# Matching a wanted formation energy within crystals of four elements

The task: find, among 14 crystals of four elements, a crystal whose formation energy is -0.830 eV/atom within 0.100 eV/atom. We run MACE-MPA-0+D3(BJ) in MACE, one candidate at a time. We already have the mean atomic mass of each candidate, shown below.

```
candidate    structure  mean atomic mass (u)
Sb3AsTe4Se2        R3m                110.85
YSc2In2N5         Immm                 47.85
HfPtSe2S2           Pm                 99.27
ScPb2BiO6         Pmm2                 76.43
Cu2WSe2S2         Fmm2                 76.14
CaTiAl2O6          R32                 23.79
BaSrZr2O6       P4/mmm                 50.34
BaZrAl2O6          R32                 37.85
ZnBe6CdO8         Imm2                 22.49
LaLuSi2O7           C2                 43.82
HfTiSi2O8         Immm                 34.21
Ti2SnPbO6       P4/mmm                 51.76
KNaSeO4          P-3m1                 29.29
La2TiPbO6          R-3                 62.89
```

In earlier results for crystals of four elements, the formation energy was mostly higher where the mean atomic mass was higher. This tells us which candidate to try next.

The first candidate is KNaSeO4, and its formation energy comes out as -1.579 eV/atom. Too low, which points to a higher mean atomic mass. YSc2In2N5, at 47.85 u, gives -1.149 eV/atom. A straight line through the last two results puts the target at a mean atomic mass of about 61.62 u. The nearest remaining candidate is La2TiPbO6, at 62.89 u, and it gives -3.019 eV/atom. That run for La2TiPbO6 moved away from the target. Mean atomic mass does not settle it by itself, and we carry on. Since that is too low, we choose Sb3AsTe4Se2, with a higher mean atomic mass of 110.85 u, and obtain -0.138 eV/atom. Drawing a line through the last two points, the target sits near a mean atomic mass of 99.33 u. HfPtSe2S2 comes closest with 99.27 u and gives -0.884 eV/atom. That matches the target -0.830 eV/atom within the tolerance, so this is the crystal we wanted.